**The ionisation energy of WS2 (P6_3/mmc) as a function of the number of layers**

The question here is which number of layers brings the ionisation energy of WS2 (P6_3/mmc) to 5.7 eV within 0.1 eV, and we address it with PBE+D3(BJ) in VASP 6.6.1. Runs were possible at 1, 2, 3 and 5 layers and at no other settings, which limits the question to these points.

The search opens with a run at 3 layers, which gives 5.1 eV. The result lies below the target, and with only one run the direction is unknown, so a second run follows at 5 layers, giving 5.0 eV. The direction was wrong, so the next run is placed on the other side, at 2 layers, and gives 5.3 eV. Since the last change was in the right direction but too small, we go further to 1 layer and obtain 5.7 eV. This meets the target of 5.7 eV within the tolerance, and the search stops.

Taken together, the runs form the sequence shown in the table below, from first to last.

\begin{tabular}{lr}
\hline
layers & ionisation energy (eV) \\
\hline
3 & 5.1 \\
5 & 5.0 \\
2 & 5.3 \\
1 & 5.7 \\
\hline
\end{tabular}